Among 10 crystals of space group Cm, which reaches a formation energy of -0.31 eV/atom to within 0.02 eV/atom? Calculations with CP2K 2026.2 at the PBE+D3(BJ) level, one crystal at a time, decide it. Below are the volumes per atom of the candidates, as found in earlier calculations.

```json
[
  {"candidate": "Ga5InTe6", "volume per atom (Å³)": 30.993},
  {"candidate": "Ge2Se3S", "volume per atom (Å³)": 27.739},
  {"candidate": "Al4SbAs2P", "volume per atom (Å³)": 23.604},
  {"candidate": "Ge2SeS3", "volume per atom (Å³)": 26.016},
  {"candidate": "In4SbAs2P", "volume per atom (Å³)": 29.546},
  {"candidate": "Zn3CdTe2SeS", "volume per atom (Å³)": 26.200},
  {"candidate": "AlCuBr2Cl2", "volume per atom (Å³)": 23.180},
  {"candidate": "GaIn4Sb3As2", "volume per atom (Å³)": 31.421},
  {"candidate": "In5SbAs3P", "volume per atom (Å³)": 29.416},
  {"candidate": "Ga2In4Sb3As3", "volume per atom (Å³)": 29.948}
]
```

For crystals of space group Cm, earlier results mostly pair a larger volume per atom with a higher formation energy, and this guides the search.

1. First up is AlCuBr2Cl2: -1.05 eV/atom.
2. Too low. Next is Ga5InTe6, with the larger volume per atom of 30.993 Å³, giving -0.32 eV/atom.

That is within tolerance. This crystal is the one looked for, and the search ends.